Question: for which share of Cd replaced by Mn is the lattice parameter a of CdTe (zinc blende) equal to 6.6213 Å, within 0.0100 Å? I settle it with calculations at the PET-OMat-S level in UPET. Runs are only possible at 0, 25, 50, 75 and 100 %.

A first run at 25 % yields 6.5434 Å.
Too low. I need a second run to see which way to move, and at 0 % I obtain 6.6269 Å.
I am now within the tolerance of the target and stop after two runs.
Interpolating between the runs, I would expect exactly 6.6213 Å at about 1.7 %.